### A target basal-plane Drude plasma energy among elemental crystals

The aim is to find, among 9 elemental crystals, a crystal whose basal-plane Drude plasma energy is 9.14 eV within 0.20 eV. Each candidate is calculated in turn with PBE in SIESTA.

Each candidate's Fermi velocity is known from earlier calculations and appears in the following table.

| candidate | structure | mean Fermi velocity (×10⁵ m/s) |
|---|---|---|
| In | I4/mmm | 14.38 |
| Ca | hcp | 3.68 |
| Pb | hcp | 11.13 |
| Lu | hcp | 2.94 |
| Os | hcp | 7.68 |
| Na | hcp | 11.23 |
| Sn | I4_1/amd | 12.46 |
| Li | hcp | 7.66 |
| Ag | hcp | 13.61 |

Earlier results for elemental crystals link Fermi velocity and basal-plane Drude plasma energy: where the Fermi velocity is higher, the basal-plane Drude plasma energy is mostly higher. This rule guides the search.

1. The first calculation, for Ca, gives 3.27 eV.
2. That is too low, so a crystal with a higher Fermi velocity comes next: In, with 14.38 ×10⁵ m/s. It gives 10.20 eV.
3. By a straight line through the last two results, the target lies at a Fermi velocity of roughly 12.74 ×10⁵ m/s. Next is Sn (12.46 ×10⁵ m/s), with a result of 9.24 eV.

Its result matches the target of 9.14 eV within the tolerance, and the search stops after three runs.